### Picking a crystal by volume per atom from crystals of space group R-3m

Aim: find which of 14 crystals of space group R-3m reaches a volume per atom of 15.70 Å³, give or take 0.30 Å³. Method EAM, program LAMMPS 22 Jul 2025, one crystal at a time.

The candidates with their known mean atomic mass:

```
candidate	mean atomic mass (u)
CoMo3	87
CoNiPt2	127
TaCo3	89
Al4CoNi3	43
TiTaW2Mo4	123
Fe5Co4Ni	57
Ta2Mo3	130
AlAg	67
Zr2FeAu3	138
PdPt3	173
TiTa3	148
Ta2Ag3W3	155
Pd3Pt	129
WMo3	118
```

My choice follows earlier results for crystals of space group R-3m, in which a higher mean atomic mass mostly came with a larger volume per atom.

1. For Ta2Ag3W3, the first candidate, the volume per atom is 17.02 Å³.
2. Since the value is too high, I pick Ta2Mo3, whose mean atomic mass is lower at 130 u. Result: 16.50 Å³.
3. A straight line through the last two results puts the target at a mean atomic mass of about 92 u. Of the candidates left, TaCo3 is nearest (89 u), and it gives 12.26 Å³.
4. Linear estimate: a mean atomic mass of about 122 u. Among the remaining crystals TiTaW2Mo4 comes closest at 123 u. It gives 16.24 Å³.
5. Drawing a straight line through the last two points, I expect the target near a mean atomic mass of 118 u. I take WMo3 (118 u) and get 15.75 Å³.

This crystal meets the target of 15.70 Å³, and the search is over.